Which of 10 crystals of four elements has a density of 6.98 g/cm³, within 0.10 g/cm³? We calculate the density with PBE+D3(BJ) in CP2K, one candidate at a time. The mean atomic mass of every candidate is already known:

```
candidate   structure  mean atomic mass (u)
Hg5TeSe2S2      I-4m2                   135
SrSn2PbO6        Pmm2                    63
Bi2TeSeS          R3m                   131
GaSb2AsP2        P3m1                    75
BaBiSe2Br        I4mm                   117
AlIn3As2N2         Pm                    69
AlInSbN          P3m1                    69
CdAg2GeSe4         P1                    90
CsPH2O4          P2_1                    29
GaBiTeSe2         R3m                   113
```

Among crystals of four elements, earlier results show that a higher mean atomic mass mostly goes with a higher density. This guides the choice.

The first candidate is AlInSbN, with a density of 5.31 g/cm³. The result stays under the target. The next candidate, GaBiTeSe2, has a higher mean atomic mass (113 u) and gives 6.97 g/cm³. The result matches the target of 6.98 g/cm³ within the tolerance. This is the crystal the search looks for.